Using UPET with PET-OMat-S, the minimum optical phonon frequency was computed candidate by candidate to find which of 10 crystals of four elements comes to 97.1 cm⁻¹ within 4.0 cm⁻¹.

The bulk modulus of each candidate, known from earlier calculations, is listed in the following table.

| candidate | structure | bulk modulus (GPa) |
|---|---|---|
| Ga2InBiAs2 | P3m1 | 41.5 |
| RhRu3W2Mo2 | Pm | 259.8 |
| Zn3Pd3GeSn | Pm | 100.8 |
| AlCoNiIr | Pmmm | 202.6 |
| CaMgTa2N4 | I-4m2 | 216.4 |
| ZrNiRuSi2 | I-4m2 | 174.3 |
| Ce4MnFe3Si4 | P-4m2 | 80.3 |
| NbCo2ReP2 | Pmn2_1 | 240.7 |
| GaIn2SbAs2 | I-4m2 | 46.8 |
| Ti3TaSi3Ge | Pm | 153.9 |

Since, for crystals of four elements, a higher bulk modulus has mostly been found together with a higher minimum optical phonon frequency, this trend served as a guide for the choice.

To begin, GaIn2SbAs2 is taken, giving a minimum optical phonon frequency of 41.3 cm⁻¹.

Since the value is below the target, the next choice is Ti3TaSi3Ge, whose bulk modulus is higher at 153.9 GPa. The result is 122.3 cm⁻¹.

The linear estimate based on the last two results is a bulk modulus of about 120.6 GPa. Of the candidates not yet calculated, Zn3Pd3GeSn (100.8 GPa) lies nearest and yields 45.8 cm⁻¹.

Based on the results so far and the rule guiding the search, the sought crystal should have a bulk modulus between 100.8 GPa and 153.9 GPa. None of the untried candidates falls in this interval, so the search ended without a match after three runs. The closest result was that of Ti3TaSi3Ge, at 122.3 cm⁻¹.